The question is which of 10 crystals of space group I4/mmm that contain oxygen has a mean nearest-neighbour distance of 2.185 Å, within 0.040 Å. The mean nearest-neighbour distance is calculated with PET-OMat-S in UPET, one candidate at a time.

Below is the mean atomic mass of each candidate, known before the search.

```
candidate  mean atomic mass (u)
Hf2TiN2O                  74.81
Ga2NiO4                   37.45
Ca4Sb2O                   59.98
VO2                       27.65
In2CuO4                   51.03
Sr2HfO4                   59.68
Ca4As2O                   46.59
Sr4Sb2O                   87.14
Ca4Bi2O                   84.90
Ca4P2O                    34.04
```

Candidates are chosen with one trend in mind. In earlier results for crystals of space group I4/mmm that contain oxygen, those with a higher mean atomic mass mostly show a larger mean nearest-neighbour distance.

1. The search starts with Sr4Sb2O. The result is 2.872 Å.
2. The value exceeds the target. The search moves to a lower mean atomic mass. In2CuO4 has 51.03 u and gives 2.084 Å.
3. The last two results, joined by a straight line, suggest a mean atomic mass of about 55.66 u. Sr2HfO4 is nearest among those left, at 59.68 u. It gives 2.172 Å.

The result is within the tolerance of the target. This crystal is the answer, found after three runs.